Which biaxial strain in the (001) plane gives Ge2TeS (Cm) an in-plane stress of −0.590 GPa, within 0.100 GPa? Calculations with PBE in CP2K 2026.2 will tell us. The runs available to us cover -2, -1, +1 and +2 %, and nothing in between.

Our first run is at +1 %, and it returns 0.525 GPa. Here is the reasoning. The value is too high, and more stretching needs more tensile stress. Following that, we pick −2 % and get −1.232 GPa. Drawing a straight line through these two points, the target falls at roughly −0.9 %. We go to −1 %, the closest setting we can use, and get −0.584 GPa. Close enough to −0.590 GPa, and the search ends after three runs.